At which pressure does the band gap of KLaZr2O6 (P4/mmm) come to 3.047 eV, within 0.005 eV? We determine this with PBEsol in Quantum ESPRESSO. Calculations are possible at 0, 2.5, 5 and 10 GPa and at no intermediate or further settings.

The search begins at 0 GPa, where the result is 3.021 eV.

A first result below the target at the outermost setting leaves only one direction open. The search therefore turns to 2.5 GPa and finds 3.049 eV.

With this value inside the tolerance, no further run is needed.

For exactly 3.047 eV, interpolation between the runs suggests about 2.32 GPa.